There are 15 crystals that contain tellurium to choose from. We want one whose band gap is 3.93 eV, within 0.10 eV, and we calculate one candidate at a time with mBJ in VASP. The crystal structures were relaxed beforehand with PBE, a different method from the one used for these values.

The mean atomic mass of every candidate is known beforehand and is shown below.

```
candidate     structure  mean atomic mass (u)
GaCuTeSe             Cc                    85
Zn2TeSe           P-4m2                    84
K4MnZnTe4          I222                    79
SnPbTeS             R3m                   121
ZnCdTe2            P3m1                   108
ZrAg2PbTe4         Cmm2                   128
CdHg4Te4S          Imm2                   146
Ge2Sb2Te5            Cm                   114
MgHgTeSe           Pmm2                   108
Sc2GeTe3S          Imm2                    82
Pb2TeSe           P-4m2                   155
KLiTe            P4/nmm                    58
ZnCd3Te4          P-43m                   114
MgTe        zinc blende                    76
Sn3TeSeS             C2                    99
```

Among crystals that contain tellurium, a higher mean atomic mass has mostly gone with a smaller band gap in earlier results. This helps us decide which candidate to try.

Our first calculation is for Ge2Sb2Te5. The band gap is 0.00 eV.

Too low. To bring the value up, we move to a lower mean atomic mass. The next candidate is KLiTe with 58 u, and it gives 3.89 eV.

This is within the tolerance of the target, so this crystal is the one we were looking for.